### Screening surface energies of films with (11-20) faces

This entry looks for a surface energy of 1.3 J/m², to within 0.1 J/m², among 8 films with (11-20) faces, calculating one candidate at a time with PET-OMAD-S in UPET. The table below collects the mean nearest-neighbour distance of each candidate, known from previous calculations.

```json
[
  {"candidate": "Ba2Ag2CS(11-20)", "crystal structure": "P-6m2", "film": "4.3 Å", "mean nearest-neighbour distance (Å)": 2.34},
  {"candidate": "Mg3ZnO4(11-20)", "crystal structure": "R-3m", "film": "7.6 Å", "mean nearest-neighbour distance (Å)": 2.04},
  {"candidate": "TaMoN2(11-20)", "crystal structure": "P3m1", "film": "6.1 Å", "mean nearest-neighbour distance (Å)": 1.97},
  {"candidate": "AlIn4AsP4(11-20)", "crystal structure": "R3m", "film": "6.2 Å", "mean nearest-neighbour distance (Å)": 2.48},
  {"candidate": "Na4TlBrCl4(11-20)", "crystal structure": "R-3m", "film": "6.1 Å", "mean nearest-neighbour distance (Å)": 2.81},
  {"candidate": "HfWN2(11-20)", "crystal structure": "P-6m2", "film": "5.5 Å", "mean nearest-neighbour distance (Å)": 2.11},
  {"candidate": "Al2TeC(11-20)", "crystal structure": "R3m", "film": "7.3 Å", "mean nearest-neighbour distance (Å)": 2.09},
  {"candidate": "SiGe5C2(11-20)", "crystal structure": "P3m1", "film": "7.2 Å", "mean nearest-neighbour distance (Å)": 2.11}
]
```

Earlier results for films with (11-20) faces show that those with a larger mean nearest-neighbour distance mostly have a lower surface energy. This guides the choice among the candidates.

The search starts with Na4TlBrCl4(11-20), whose surface energy comes out at 0.3 J/m². With the value too low, Ba2Ag2CS(11-20) comes next for its smaller mean nearest-neighbour distance of 2.34 Å, and it gives 0.4 J/m². Below target, so the next pick is TaMoN2(11-20), whose mean nearest-neighbour distance, 1.97 Å, is smaller. Result: 1.3 J/m². Found it. This crystal meets the tolerance after three runs.